Among 11 crystals of space group I4/mmm, we seek one whose mean nearest-neighbour distance is 2.586 Å, to within 0.040 Å. Each candidate is calculated in turn with WC, using Quantum ESPRESSO.

The table below gives the mean atomic mass of every candidate, which is known beforehand.

| candidate | mean atomic mass (u) |
|---|---|
| Hf2Zn | 140.79 |
| WSi2 | 80.00 |
| Sc2BC2 | 24.95 |
| Ti2Zn | 53.70 |
| Ga2SeO2 | 50.08 |
| InO | 65.41 |
| In | 114.82 |
| ZnIr2B2 | 94.29 |
| Sn | 118.71 |
| HfCo2Si2 | 70.51 |
| Zr2Zn | 82.61 |

For crystals of space group I4/mmm, earlier results indicate that the mean nearest-neighbour distance is mostly larger where the mean atomic mass is higher. The choice of candidate is guided accordingly.

Starting with Zr2Zn, we obtain 2.886 Å.

This is too high, so a crystal with a lower mean atomic mass is taken next: InO, with a mean atomic mass of 65.41 u. It gives 2.191 Å.

A linear estimate from the last two results places the target near a mean atomic mass of 75.19 u. The closest remaining candidate is HfCo2Si2, with 70.51 u. It yields 2.344 Å.

The value lies below the target, which points to a crystal with a higher mean atomic mass. For WSi2, with 80.00 u, the result is 2.600 Å.

This crystal is therefore the one sought, and the search ends here.